At which pressure does the maximum zone-centre phonon frequency without LO shift of ZnCd2SeS2 (P3m1) reach 449.04 cm⁻¹, within 2.00 cm⁻¹? Calculations with Stillinger-Weber in LAMMPS are used to answer this question. Calculations are available only at the following settings: 0, 1.5, 3, 4.5 and 6 GPa.

Starting at 0 GPa gives a value of 421.65 cm⁻¹. Since the first run already used an extreme setting and its result came out too low, there was no choice about the direction of the next step. That step was 3 GPa, with a result of 439.33 cm⁻¹.

The two latest results, joined by a straight line, suggest about 4.6 GPa. At 4.5 GPa, the closest available value, the calculation gives 447.69 cm⁻¹. That is close enough to the target of 449.04 cm⁻¹, so the search stops after three runs.

The table below lists every run described above, in the order in which the runs were carried out.

| pressure (GPa) | max. phonon at Γ, no LO shift (cm⁻¹) |
|---|---|
| 0 | 421.65 |
| 3 | 439.33 |
| 4.5 | 447.69 |